At which share of Si replaced by Ge does the lattice parameter a of Si4PbC5 (R3m) reach 3.251 Å, to within 0.007 Å? We answer this with PET-OMat-S calculations in UPET. Only the settings 0, 25, 50, 75 and 100 % are available for runs.

At 0 %, the first result is 3.212 Å. Since the first run already used a setting at the edge of the range and gave too low a value, only one direction is left. The run with 50 % gives 3.282 Å. From the last two runs, a linear estimate places the target at about 28 %. At 25 %, the nearest available setting, we obtain 3.247 Å. This result is close enough to 3.251 Å, so we stop here.

All of the runs mentioned so far are collected below in the order they were made.

| share replaced (%) | a (Å) |
|---|---|
| 0 | 3.212 |
| 50 | 3.282 |
| 25 | 3.247 |